This part of the data set looks for a crystal among 12 crystals of space group Imm2 that contain antimony whose Debye temperature is 203 K, to within 6 K. Candidates are calculated one after the other with PET-OMAD-S in UPET.

The table below gives the mean atomic mass of each candidate, which was already known before the search began.

```
candidate    mean atomic mass (u)
AlInBSb3                     86.3
B3SbAsP                      43.3
TaNbSb2                     129.3
AlGaBSb3                     78.8
Al2Ga3Sb4As                  82.5
Ga3SbAsP                     72.8
Al5SbAs4                     55.6
In3SbAsP                     95.4
Al3SbAsP                     51.4
Ga3SbAs2                     80.1
GaIn2Sb3                    110.8
AlIn4Sb5                    109.5
```

Earlier results for crystals of space group Imm2 that contain antimony show that those with a higher mean atomic mass mostly have a lower Debye temperature, and this guided the choice of candidates. A first calculation, for Al2Ga3Sb4As, returns 261 K. Since the value lies above the target, the search moves to a higher mean atomic mass and takes AlInBSb3 (86.3 u), which yields 237 K. That result is too high, so the next candidate is a crystal with a higher mean atomic mass: In3SbAsP, whose mean atomic mass is 95.4 u. It gives 221 K. A linear estimate from the last two results suggests a mean atomic mass of about 105.6 u. Among the crystals not yet calculated, AlIn4Sb5 is the closest, at 109.5 u, and its result is 202 K. This crystal is therefore the one the search was looking for, found after four runs.